Among 13 crystals of four elements, one with an effective hole mass of 0.308 mₑ, within 0.020 mₑ, was sought. The effective hole mass was calculated for one candidate at a time with GPAW at the GLLB-SC level. The geometries used were obtained from a preceding relaxation with PBE+D3(BJ). Values of band gap from earlier calculations are collected below for all candidates.

| candidate | structure | band gap (eV) |
|---|---|---|
| MgPbSeS | P3m1 | 0.886 |
| Bi2Sb2Te5Se | Pm | 0.478 |
| ZrHfSe2S2 | P2/m | 1.043 |
| PtSnSe2S2 | C2/m | 0.520 |
| PtSnSeS3 | Pm | 0.842 |
| ZrSnSe3S | P3m1 | 1.067 |
| Bi3SbTe3S3 | Pm | 0.632 |
| TiSnSe2S2 | P3m1 | 0.549 |
| SrPbPI | Pmm2 | 0.935 |
| Al4Te2SeS | P3m1 | 1.789 |
| Sc2Te2ICl | P3m1 | 1.764 |
| Hf3TeSe2S3 | P31m | 0.798 |
| WMoSeS3 | Pm | 1.208 |

For crystals of four elements, it was found earlier that the effective hole mass is mostly larger where the band gap is larger. This trend is used in selecting candidates.

The calculations began with Sc2Te2ICl, whose effective hole mass came out as 0.646 mₑ. The value exceeds the target. Accordingly, WMoSeS3, whose band gap is smaller at 1.208 eV, was calculated next and yielded 0.753 mₑ. For WMoSeS3, the deviation from the target increased, in contradiction to the rule of thumb. Factors other than the band gap must contribute, and further candidates were considered. Since the last result was too high, a candidate with a smaller band gap was taken. For Bi2Sb2Te5Se (0.478 eV), 0.087 mₑ was obtained. A linear estimate from the last two results placed the target at a band gap of about 0.720 eV. The nearest candidate left was Hf3TeSe2S3 (0.798 eV), which gave 0.309 mₑ. This crystal is therefore the one that was sought, and the search is ended.